To settle which biaxial strain in the (100) plane yields a density of 5.454 g/cm³ for Ga3AlN4 (Cm), within 0.010 g/cm³, a series of PET-MAD-S 1.6 calculations was run in UPET. Runs are available at 0, +1, +2 and +3 % and at no other settings.

A first calculation at +2 % yields 5.288 g/cm³. It is known that stretching a crystal usually lowers its density. Since the value found so far is too low, the search shifts accordingly to 0 %, where the result is 5.449 g/cm³. With that, the target of 5.454 g/cm³ is met within the tolerance, and two runs turned out to be enough.